### Search over pressure for a target lattice parameter a in Ta2C (CdI2 type)

This section determines the pressure required for Ta2C (CdI2 type) to reach a lattice parameter a of 3.105 Å within 0.002 Å. All runs were performed in CP2K 2026.2 at the rev-vdW-DF2 level. The runs are restricted to the settings 0, 3, 6 and 9 GPa.

The first run, at 6 GPa, gave 3.082 Å. Because pressure usually shortens the lattice parameters, a result that is too low indicates on which side the next setting lies. 0 GPa was therefore run, giving 3.105 Å. This is within the tolerance of the target, and the search was ended after two runs.